To find the shear strain between [100] and [001] at which Ca2Sn5Pb (Pmmm) has a mean nearest-neighbour distance of 3.288 Å (within 0.005 Å), I did a series of PBEsol runs with VASP. We can run at 0, +1.5, +3 and +4.5 %, but not at anything in between or beyond those.

At 0 %, the starting point, the result was 3.317 Å. The first run used a setting at one end of the range, and its result was too high. That leaves only the settings on one side, so I tried +1.5 % next, which gave 3.301 Å. Going by a straight line through the two most recent runs, the target should lie near +2.7 %. I used the nearest available setting, +3 %, which gave 3.278 Å. None of the available settings gets within the tolerance. The target of 3.288 Å sits between the results for +1.5 % and +3 %, adjacent settings, and the better of them is +3 % with 3.278 Å. A linear interpolation suggests the target would be reached at about +2.3 %.